Using VASP with rev-vdW-DF2, we look for the pressure at which the mean nearest-neighbour distance of Si5SnC4 (R3m) comes to 1.913 Å, to within 0.001 Å. Sampling is restricted to 0, 1.5, 3 and 4.5 GPa, with nothing in between.

The search begins at 0 GPa, with a result of 1.918 Å.
So far the result is too high. Because pressure usually brings the atoms closer together, the search turns to 3 GPa. The run there gives 1.907 Å.
From the last two results, a straight line suggests roughly 1.4 GPa. The nearest choice is 1.5 GPa, which gives 1.912 Å.
The target of 1.913 Å is met within the tolerance, and the search is complete after three runs.